**Selection of a crystal from crystals of three elements for a set maximum zone-centre phonon frequency without LO shift**

Among 11 crystals of three elements, a crystal with a maximum zone-centre phonon frequency without LO shift of 417.7 cm⁻¹, to within 30.0 cm⁻¹, was sought. Candidates were calculated one after another with MACE-MPA-0, using MACE.

For each candidate, the mean nearest-neighbour distance obtained in earlier calculations is listed in the table that follows.

```
candidate,structure,mean nearest-neighbour distance (Å)
Ba3Zr2Te7,I4/mmm,3.030
AlInSe3,R3c,2.600
Fe2NiPt,Pmmm,2.543
Sc2CdO4,spinel,2.146
ScVB4,Pmmm,1.951
CaTiO3,I4/mcm,2.061
LiAg3I4,C2/m,3.038
CaOsS3,I4/mcm,2.488
TaNbS8,P422,2.300
Al2AsP,Pmn2_1,2.401
TiTa2Ru3,P4/mmm,2.704
```

Among crystals of three elements, a larger mean nearest-neighbour distance had been found mostly to go with a lower maximum zone-centre phonon frequency without LO shift in earlier results. The search made use of this trend. AlInSe3 was calculated first, and its maximum zone-centre phonon frequency without LO shift was found to be 241.8 cm⁻¹. As the value fell short of the target, the next candidate was Al2AsP, whose mean nearest-neighbour distance was smaller at 2.401 Å. The result was 405.4 cm⁻¹. This crystal satisfied the requirement of 417.7 cm⁻¹, and the search closed after two runs.